The goal is to find the shear strain ε_xy that brings the band gap of CaS (rock salt) to 2.16 eV, with a tolerance of 0.01 eV. Each run is a PBEsol calculation in the unnamed code. The available runs cover 0, +0.29, +0.57, +0.86, +1.14, +1.43, +1.71 and +2 %, and no other settings.

We start at +0.86 % and get 2.11 eV. Too low so far. Since one run says nothing about the direction, we add a run at +1.43 %. It gives 2.08 eV. A straight line through the last two runs reaches the target at about −0.09 %. The nearest available setting is 0 %, which gives 2.16 eV. That meets the target of 2.16 eV within the tolerance, and the search ends.